**Selecting from crystals of space group Pmmm that contain silicon by density of states near the Fermi level**

Which of 13 crystals of space group Pmmm that contain silicon has a density of states near the Fermi level of 0.52 states/eV per atom, within 0.01 states/eV per atom? The search answers this by calculating one candidate at a time with PBE in the unnamed plane-wave code.

The volume per atom of each candidate is known from earlier calculations. The table lists these values.

| candidate | volume per atom (Å³) |
|---|---|
| Zr2TaNbSi4 | 16.927 |
| ZrHfTi2Si4 | 16.275 |
| ZrTiSi2 | 16.355 |
| TiTaSi2 | 15.274 |
| HfTi2VSi4 | 15.024 |
| NbVSi2 | 14.518 |
| HfTi2MoSi4 | 15.356 |
| TaCoSi2 | 13.395 |
| Ti3TaSi4 | 14.985 |
| HfWSiC | 14.518 |
| VCoSi2 | 11.812 |
| Zr2TiNbSi4 | 16.685 |
| HfTi2TaSi4 | 15.747 |

The choice of candidates is guided by earlier results. For crystals of space group Pmmm that contain silicon, those with a larger volume per atom mostly have a lower density of states near the Fermi level. TaCoSi2 is calculated first. It gives 0.73 states/eV per atom. This result is too high. A crystal with a larger volume per atom is therefore next. This is ZrHfTi2Si4, with a volume per atom of 16.275 Å³. It gives 0.55 states/eV per atom. By a straight line through the last two points, the target lies near a volume per atom of 16.755 Å³. Of the candidates left, Zr2TiNbSi4 is closest, with 16.685 Å³. It yields 0.53 states/eV per atom. This is within the tolerance. This crystal is the one sought.